The question addressed here is which share of B replaced by Ga yields a refractive index at 589 nm with excitons of 2.299 for BN (P-6m2), within 0.010. It is answered by HSE06+BSE calculations in VASP. The geometries were not relaxed in these calculations but had been optimized earlier with r2SCAN+rVV10. Runs can be carried out at 0, 33.3, 66.7, 83.3 and 100 % and at no other settings.

The first calculation, at 33.3 %, gives 2.274.

With the value too low and the direction of change not yet known, a second setting, 83.3 %, is tried. This gives 2.442.

As the results at 33.3 % and 83.3 % lie on opposite sides of the target, 66.7 % is tried next, yielding 2.342.

Between the neighbouring settings 33.3 % and 66.7 %, the calculated values enclose the target of 2.299, yet neither is close enough to it. Of the two, 33.3 % is closer, giving 2.274. The target is estimated by linear interpolation to be reached near 46 %.

For reference, the full sequence of runs is provided in the table that follows.

| share replaced (%) | refractive index at 589 nm, with excitons |
|---|---|
| 33.3 | 2.274 |
| 83.3 | 2.442 |
| 66.7 | 2.342 |